Target: a band gap of 2.135 eV ± 0.007 eV for Sn2IF3 (Cmcm). Setting varied: strain along [100] under uniaxial stress. Method: PBEsol in GPAW. Runs are available only at -0.5, 0, +0.5 and +1 %.

The first run, at +1 %, gives 2.211 eV. The first result, obtained at the outermost setting, exceeds the target. All remaining settings therefore lie in one direction, and the next run, with 0 %, gives 2.149 eV.

Moving on in the same direction to -0.5 % gives 2.116 eV. The target of 2.135 eV lies between the results for the neighbouring settings -0.5 % and 0 %, but neither is within the tolerance. The closest is 0 %, with 2.149 eV. A straight line between the two results reaches the target at about -0.21 %.